We now ask at which biaxial strain in the (100) plane the in-plane stress of Er2BiO2 (I4/mmm) reaches −1.835 GPa, to within 0.200 GPa, and we answer this with calculations using PET-OMat-S in UPET 0.3.1. The only settings at which we can run the calculation are -1.5, -0.75, +0.75 and +1.5 %.

The first run, at −0.75 %, gives −0.925 GPa. We know that more stretching needs more tensile stress. With the current value too high, this points us toward −1.5 %, and the run there gives −1.811 GPa. Since this is within the tolerance of the target, the search ends at this point.